The aim here is to find the biaxial strain in the (100) plane at which AlGa3In2N6 (Cm) has a minimum direct gap of 0.895 eV, give or take 0.004 eV. Each run uses PBE in VASP. Runs can be done only at -1.2, 0, +1.2 and +2.4 %, and at no other settings.

The search opens with a run at 0 %. The result is 0.970 eV. The value is too high so far. One run is not enough to tell which direction helps, so we try +2.4 % next, which gives 0.896 eV. This result is within tolerance, and the search is done.